For FeNi2TeO6 (R3), we seek the biaxial strain in the (0001) plane at which the strain normal to the plane equals 1.01 % within 0.20 %, using PBE calculations in VASP. For reference, the available settings are -2, -1, +1 and +2 %, and no others.

Starting at +2 %, the calculation gives −1.93 %. The current value is too low. From physics, a crystal that is stretched in a plane usually gets thinner across it, so the search steps to +1 %. This gives −0.98 %. A straight line through the last two runs reaches the target at about −1.1 %. The nearest available setting is −1 %, which gives 1.03 %. The result meets the target within the tolerance, which ends the search after three runs.